Goal: find the strain along [1-100] under uniaxial stress at which ZnS (wurtzite) has a density of 3.976 g/cm³ (±0.005 g/cm³). All runs used PBE in VASP. Runs are only available at -3, -1.5, 0, +1.5 and +3 %.

A first run at 0 % gives 4.004 g/cm³. Stretching a crystal usually lowers its density. With the current value too high, that points to +3 %, and the run there gives 3.952 g/cm³. A linear estimate from the last two runs points to about +1.6 %, so I ran the nearest setting, +1.5 %: 3.978 g/cm³. That is within the tolerance, so the search stops here.

Every run above is in the table below, in the order it was made.

```
strain (%)  density (g/cm³)
0                     4.004
3                     3.952
1.5                   3.978
```